### Volume per atom of Se3Cl2 (P2_1/c) as a function of strain along [100] under uniaxial stress

The aim is to find the strain along [100] under uniaxial stress at which Se3Cl2 (P2_1/c) has a volume per atom of 26.58 Å³, within 0.04 Å³. Method: r2SCAN+D3(BJ) in VASP. The search is limited to -2.4, -1.2, 0, +1.2 and +2.4 %, as runs at other settings are not possible.

A run at -2.4 % yields 25.81 Å³. The current value is too low. It is known that stretching a crystal usually gives it more volume. This points to -1.2 %, and the run there gives 26.00 Å³. By a straight line through the last two points, the target lies at about +2.5 %. +2.4 % is the nearest setting and gives 26.59 Å³. This meets the target of 26.58 Å³ within the tolerance, and the search ends after three runs.